Calculations with HSE06 in the unnamed code are used to find which of 12 crystals that contain arsenic has a minimum direct gap of 0.714 eV. Candidates are taken one by one, and a deviation of up to 0.070 eV is accepted. Before these calculations, the structures had been relaxed with r2SCAN.

The mean atomic mass is already known for every candidate:

| candidate | structure | mean atomic mass (u) |
|---|---|---|
| AuSnAs | C2 | 130 |
| In6As5P | P3m1 | 91 |
| TaNbAs2O10 | Pm | 42 |
| AlInBAs3 | Cm | 63 |
| Ga3In4AsP6 | Cm | 66 |
| AlInAsP | R3m | 62 |
| Ga6Sb5As | Cm | 92 |
| Ga7Sb2As2P3 | R3m | 70 |
| Ga6SbAs3P2 | P3m1 | 69 |
| Ga7As5P2 | R3m | 66 |
| CdSnAsP | I2_12_12_1 | 84 |
| LaAl2AsO6 | R32 | 36 |

The search relies on a trend seen in earlier results for crystals that contain arsenic. Those with a higher mean atomic mass mostly have a smaller minimum direct gap.

The search starts with Ga3In4AsP6, which gives 1.587 eV. Too high. The search moves to a higher mean atomic mass and takes Ga6Sb5As (92 u). Its result is 0.261 eV. By a linear estimate from the last two results, the target lies near a mean atomic mass of 83 u. The closest candidate left is CdSnAsP (84 u). It gives 0.697 eV. This crystal is the one that was looked for, and the search ends after three runs.